Determination of the pressure at which CrNiSe2 (P-3m1) attains a specified density

A value of the pressure is sought for which CrNiSe2 (P-3m1) has a density of 7.49 g/cm³, within 0.02 g/cm³. The density is calculated with PBEsol using VASP 6.6.1. Calculations are available only at the settings 0, 2.5, 5 and 7.5 GPa.

A first calculation is made at 7.5 GPa, with the result 7.63 g/cm³. The current value being too high, the next setting is taken on the side indicated by the fact that pressure raises the density. At 2.5 GPa, 7.34 g/cm³ is found. A linear estimate from the last two results places the target near 5.1 GPa. The closest setting available is 5 GPa, which yields 7.49 g/cm³. The target of 7.49 g/cm³ is thus reached within the tolerance, and the search ends here.